**Screening crystals of space group P3m1 for a target effective electron mass**

Among 15 crystals of space group P3m1, we look for one whose effective electron mass equals 0.15 mₑ, within 0.01 mₑ, calculating one candidate after another with GLLB-SC in GPAW. The crystal structures come from a prior relaxation with PBE. Earlier calculations give the band gap of each candidate, as listed below.

| candidate | band gap (eV) |
|---|---|
| Al5GaN6 | 5.227 |
| SiGePb2C4 | 0.458 |
| Cd4SeS3 | 1.742 |
| YScGaN3 | 2.392 |
| TiHgN2 | 1.863 |
| MgGeN2 | 1.007 |
| ZnPbSeS | 1.968 |
| YAl5N6 | 4.296 |
| CaZnCdTe3 | 1.516 |
| Zn5CdS6 | 2.838 |
| Mg3Te2Se | 3.776 |
| YAl3Ga2N6 | 3.443 |
| GaInN2 | 0.854 |
| ScGaN2 | 3.613 |
| Cd3HgS4 | 1.435 |

The choice follows a trend in earlier results for crystals of space group P3m1: where the band gap is larger, the effective electron mass is mostly larger as well. A calculation on GaInN2 opens the search and returns 0.08 mₑ. This is too low, so the next candidate has a larger band gap: Cd3HgS4, at 1.435 eV. It gives 0.13 mₑ. The last two results suggest, by a linear estimate, a band gap of about 1.667 eV, so the next candidate is Cd4SeS3 (1.742 eV). Its result is 0.15 mₑ. This meets the target of 0.15 mₑ, and the search stops after three runs.